Finding the pressure that gives GaAl3N4 (P-43m) a wanted electronic permittivity

Using PBEsol in VASP, we look for the pressure at which the electronic permittivity of GaAl3N4 (P-43m) comes to 4.776, with a tolerance of 0.008. The calculations are possible at 0, 4, 8, 12 and 16 GPa and at no other setting.

We start at 8 GPa and obtain 4.816. This is too high, and one run does not show which way to move, so we make a second run at 12 GPa. It gives 4.780. The result falls within the tolerance, so no further run is needed.